## Finding the strain along [001] under uniaxial stress that gives SiGe2SnO8 (C2/m) the wanted uniaxial stress

Using PBEsol in VASP, I search for the strain along [001] under uniaxial stress at which the uniaxial stress of SiGe2SnO8 (C2/m) equals -0.87 GPa, within 0.20 GPa. I can only run the calculation at the following settings: -1, -0.5, +0.5 and +1 %.

My first run is at -1 %. The result is -1.98 GPa.

My result is too low at this point. Since more stretching needs more tensile stress, the next setting should be +0.5 %. It gives 1.02 GPa.

From the last two runs, a straight line suggests about -0.44 %. I take -0.5 %, the nearest available setting, which gives -0.97 GPa.

With this I have reached -0.87 GPa within the tolerance, after three runs in all.